Transverse speed of sound of AlN (zinc blende) as a function of share of Al replaced by In

At which share of Al replaced by In does the transverse speed of sound of AlN (zinc blende) reach 3.110 km/s, within 0.200 km/s? We answer this with calculations using optB88-vdW in SIESTA 5.4.2. For this question, the set of allowed settings is fixed: 0, 25, 50, 75 and 100 %.

We start at 0 %. The result is 6.221 km/s. The result of the first run, made at the edge of the range of settings, was above the target. This leaves settings on one side only. Of these, 50 % is run next, with the result 3.732 km/s. The result moved toward the target but did not reach it. So we go further, to 100 %, and get 2.664 km/s. A linear estimate from the last two runs puts the target near 79 %. We use the closest available setting, 75 %. It gives 3.124 km/s. The value is close enough to the target of 3.110 km/s, so no further run is needed.

The table below lists all runs described above, in the order in which they were made.

| share replaced (%) | transverse speed of sound (km/s) |
|---|---|
| 0 | 6.221 |
| 50 | 3.732 |
| 100 | 2.664 |
| 75 | 3.124 |